The aim is to find, among 9 crystals that contain lead, a crystal whose net spin moment per atom is 0.490 μB to within 0.020 μB. Candidates were calculated one after another using PBEsol in VASP.

The following table lists the mean nearest-neighbour distance of each candidate, taken from earlier calculations.

| candidate | mean nearest-neighbour distance (Å) |
|---|---|
| NbCrPb (P-62m) | 2.7992 |
| InRePb2O6 (Fm-3m) | 2.1518 |
| VGe2Pb (P4/mmm) | 2.5958 |
| MnAlPb (P4/nmm) | 2.6559 |
| MnAgPtPb (F-43m) | 2.8464 |
| TaFePb2O6 (Fm-3m) | 2.1530 |
| Li6FePb2 (P-62m) | 2.8169 |
| RuPbO3 (Imma) | 2.0898 |
| VMnPb3O8 (R3m) | 1.8705 |

Within crystals that contain lead, the mean nearest-neighbour distance and the net spin moment per atom have mostly risen together in earlier results, those with a larger mean nearest-neighbour distance having a larger net spin moment per atom. The next candidate is chosen accordingly.

Starting with MnAlPb, the result is 0.746 μB. To lower the result, a candidate with a smaller mean nearest-neighbour distance is needed. TaFePb2O6, at 2.1530 Å, gives 0.499 μB. The result falls within the tolerance, so this crystal is the one that was looked for, and the search ends after two runs.